To find the pressure that gives K3InCl6 (Fm-3m) a minimum direct gap of 4.64 eV within 0.04 eV, I ran LAK calculations in VASP 6.6.1. The structures used here were relaxed beforehand with r2SCAN. The available settings for runs are 0, 1.5, 3 and 4.5 GPa, and no others.

The first setting is 3 GPa. The result is 5.18 eV.
Too high. One point does not tell which way to move, so the next run is at 1.5 GPa and gives 4.93 eV.
A linear estimate through the last two runs gives about -0.2 GPa. 0 GPa is the nearest setting there, with 4.65 eV.
This meets the target of 4.64 eV within the tolerance, and the search stops after three runs.